This section searches 12 crystals of the Cu3Au type for a crystal with an elastic constant C12 of 57.17 GPa, allowing a deviation of 8.00 GPa. Calculations with SevenNet-0 in SevenNet are carried out for one candidate after another.

Earlier calculations give the mean nearest-neighbour distance of each candidate, as listed in the following table.

```
candidate  mean nearest-neighbour distance (Å)
TiAl3                                     2.81
GaFe3                                     2.59
GaRu3                                     2.70
MnPd3                                     2.78
Ni3Sn                                     2.64
TiNi3                                     2.55
MnZn3                                     2.69
CrAu3                                     2.91
FePt3                                     2.74
YPb3                                      3.46
Li3Cu                                     2.78
ScIn3                                     3.21
```

Among crystals of the Cu3Au type, a larger mean nearest-neighbour distance has mostly gone with a lower elastic constant C12 in earlier results, and the search makes use of this.

The search begins with YPb3, and the calculation gives 46.66 GPa. Because the last result is too low, the search moves to a crystal with a smaller mean nearest-neighbour distance, namely ScIn3 (3.21 Å). The result is 57.00 GPa. This is close enough to the target of 57.17 GPa, and the search among the crystals ends here.